### Looking through crystals of the Cu3Au type for a given density

Which of these 10 crystals of the Cu3Au type has a density of 7.70 g/cm³, within 0.40 g/cm³? The density is calculated for one candidate at a time with PBE in VASP. Already known for all candidates is the mean atomic mass, listed below.

```
candidate  mean atomic mass (u)
CsBi3                       190
Ta3Se                       155
KHf3                        144
EuS3                         62
LaHf3                       169
YbAl3                        63
Zn3F                         54
RbPt3                       168
Cd3C                         87
Mg3W                         64
```

Among crystals of the Cu3Au type, a higher mean atomic mass has mostly gone with a higher density in earlier results. That guides the choice here.

Candidate one is YbAl3, which gives 5.58 g/cm³.

The result is too low. We move to Mg3W, whose mean atomic mass is higher at 64 u, and get 5.76 g/cm³.

The value falls short, so we pick Cd3C, with a higher mean atomic mass of 87 u. Its result is 7.96 g/cm³.

That fits the target of 7.70 g/cm³. The crystal is found after three runs.